The goal is a crystal with a density of 12.3 g/cm³, within 0.5 g/cm³. The candidates are 14 crystals of three elements. We compute them one after another with HSE06 in the unnamed plane-wave code. We list the candidates together with their known mean atomic masses.

| candidate | structure | mean atomic mass (u) |
|---|---|---|
| Y3Zn2Ag | P4/mmm | 84.2 |
| NbAl6Mo | P4/mmm | 43.8 |
| Sr5TeSe4 | I4/m | 88.2 |
| InNi2Au | P4/mmm | 107.3 |
| Ta7NbN8 | P-6m2 | 92.0 |
| CaMnF6 | Fm-3m | 26.1 |
| TaAlNi2 | Heusler | 81.3 |
| ZrHfN2 | R-3m | 74.4 |
| YInCu2 | Heusler | 82.7 |
| TaAg2Pt2 | Cm | 157.4 |
| SrGa2Ag3 | P6/mmm | 91.8 |
| WMoN2 | P3m1 | 77.0 |
| Ca2PtO4 | Pbam | 48.5 |
| MgVO3 | Cmcm | 24.6 |

Previous results on crystals of three elements indicate that the density is mostly higher where the mean atomic mass is higher. The search relies on this trend.

The search begins with Sr5TeSe4. Its density is 4.5 g/cm³. The result undershoots. A higher mean atomic mass should help, so we take TaAg2Pt2 (157.4 u). It returns 16.1 g/cm³. This exceeds the target. The next candidate has a lower mean atomic mass. We choose InNi2Au, with 107.3 u, which yields 12.4 g/cm³. The target, 12.3 g/cm³, is thus met by this crystal. In total the search took three runs.